The aim is to find, among 9 crystals of space group R-3m that contain nitrogen, a crystal whose minimum direct gap is 1.19 eV within 0.06 eV. We use LDA in GPAW and calculate one candidate at a time. Before these calculations, all structures had been relaxed with PBEsol.

For guidance, the table below gives the known mean atomic mass of each candidate.

| candidate | mean atomic mass (u) |
|---|---|
| GaInN2 | 53 |
| HfSi5N8 | 31 |
| ZrSi5N8 | 25 |
| Si5GeN8 | 23 |
| Si5SnN8 | 27 |
| CdCN2 | 38 |
| MgGeN2 | 31 |
| ZnGeN2 | 42 |
| Mg2NCl | 25 |

Earlier work on crystals of space group R-3m that contain nitrogen shows that their minimum direct gaps mostly fall as their mean atomic masses grow, so the mean atomic mass of a candidate is a fair guide to its minimum direct gap.

1. We start with GaInN2, which gives 0.48 eV.
2. Since the value is too low, we move to ZnGeN2, which has a lower mean atomic mass (42 u). The result is 0.95 eV.
3. A linear estimate from the last two results places the target near a mean atomic mass of 36 u. The closest remaining candidate is CdCN2, with 38 u. It gives 2.30 eV.

We did not find the crystal we were looking for. The results and the guiding rule narrow the mean atomic mass down to the range from 38 u to 42 u, yet no untried candidate on our list sits inside it. Of everything computed, ZnGeN2's value of 0.95 eV came closest.